## Setting the biaxial strain in the (001) plane so that Ta2Mo2Te7Se (Pm) has the required volume per atom

Which biaxial strain in the (001) plane gives Ta2Mo2Te7Se (Pm) a volume per atom of 25.764 Å³, within 0.030 Å³? Runs with r2SCAN+rVV10 in the unnamed plane-wave code settle this. Calculations can only be run at the following settings: 0, +0.75, +1.5 and +2.25 %.

Starting at 0 %, the calculation gives 25.641 Å³. The current result is too low. Given that stretching a crystal usually gives it more volume, +1.5 % is the sensible next choice, and it yields 25.977 Å³. A straight line through the last two runs reaches the target at about +0.55 %. The nearest available setting is +0.75 %, which gives 25.754 Å³. The result agrees with the target of 25.764 Å³ within the tolerance, so no further runs are needed.